We look for a maximum zone-centre phonon frequency without LO shift of 115.4 cm⁻¹, within 20.0 cm⁻¹, among 12 crystals of four elements. Each candidate is calculated separately. The method is MACE-MPA-0, the program MACE 0.3.16.

We already have the mean nearest-neighbour distance for all candidates from earlier calculations. They are listed below.

```json
[
  {"candidate": "SrZr2PbO6 (Amm2)", "mean nearest-neighbour distance (Å)": 2.148},
  {"candidate": "Ca2TaBiO6 (I4/m)", "mean nearest-neighbour distance (Å)": 2.131},
  {"candidate": "ZnGaAuO4 (R3m)", "mean nearest-neighbour distance (Å)": 2.028},
  {"candidate": "Hf2TiVSi4 (Pmm2)", "mean nearest-neighbour distance (Å)": 2.594},
  {"candidate": "Ba2MgI2Cl4 (I4/mmm)", "mean nearest-neighbour distance (Å)": 2.711},
  {"candidate": "ScAlCu2O4 (P-3m1)", "mean nearest-neighbour distance (Å)": 1.906},
  {"candidate": "RbGaSiO4 (P6_3)", "mean nearest-neighbour distance (Å)": 1.875},
  {"candidate": "Cr3Ga2Fe3C2 (P-4m2)", "mean nearest-neighbour distance (Å)": 2.059},
  {"candidate": "CrAgWS4 (P2/m)", "mean nearest-neighbour distance (Å)": 2.399},
  {"candidate": "ZrHfPb3O7 (I4mm)", "mean nearest-neighbour distance (Å)": 2.187},
  {"candidate": "Al3Ga2AsP4 (R3m)", "mean nearest-neighbour distance (Å)": 2.385},
  {"candidate": "GaCuTeSe (P4/mmm)", "mean nearest-neighbour distance (Å)": 2.723}
]
```

For crystals of four elements, earlier results link mean nearest-neighbour distance and maximum zone-centre phonon frequency without LO shift. Where the mean nearest-neighbour distance is larger, the maximum zone-centre phonon frequency without LO shift is mostly lower. This helps us pick candidates.

We begin with ScAlCu2O4 and obtain 727.2 cm⁻¹. This lies above the target. So we move to a larger mean nearest-neighbour distance. Ba2MgI2Cl4 has 2.711 Å and gives 331.8 cm⁻¹. The result is too high. A crystal with a larger mean nearest-neighbour distance should help. We choose GaCuTeSe, at 2.723 Å, and get 121.0 cm⁻¹. The result is close enough to 115.4 cm⁻¹, and the search stops here.